### Screening crystals of 5 elements for a target elastic constant C12

Calculations with MACE-MPA-0 in MACE were run on one candidate at a time to find which of 15 crystals of 5 elements had an elastic constant C12 of 24 GPa, within 3 GPa. For each candidate, mean nearest-neighbour distance was available from earlier calculations and is shown here.

| candidate | structure | mean nearest-neighbour distance (Å) |
|---|---|---|
| BaSrTiNbO6 | F-43m | 2.19 |
| HfTiMo2CN3 | P3m1 | 2.18 |
| Mg2Zn2Ge3SnO12 | R3 | 1.95 |
| Mn2Fe2Co2PdPt | R3m | 2.54 |
| BaCaAl4Si2Pb2 | P3m1 | 2.71 |
| BaSrHfGeO6 | F-43m | 2.14 |
| CdCu3SiSnO8 | R3m | 1.89 |
| NbAlSiGeO8 | I-4m2 | 1.75 |
| Ba2LaNbCu2O8 | P4/mmm | 2.17 |
| LaScFeBiO6 | R3 | 2.12 |
| Sc3ZnGaCdO8 | R3m | 2.06 |
| LiTiSnBiO6 | R3 | 2.05 |
| HfZnCdSnO6 | R3 | 2.07 |
| Zn2Cd2GeSn3O12 | R3 | 2.04 |
| BaSrZrTiO6 | F-43m | 2.18 |

In earlier results for crystals of 5 elements, a lower elastic constant C12 was mostly found where the mean nearest-neighbour distance was larger. This trend guided the search. CdCu3SiSnO8 was calculated first and gave 120 GPa. The value was too high. The search moved to a larger mean nearest-neighbour distance with Mn2Fe2Co2PdPt (2.54 Å), which gave 83 GPa. The result was above the target, so the next candidate had a larger mean nearest-neighbour distance. This was BaCaAl4Si2Pb2 (2.71 Å), which gave 26 GPa. Its result lay close enough to the target of 24 GPa, so this was the crystal that was looked for.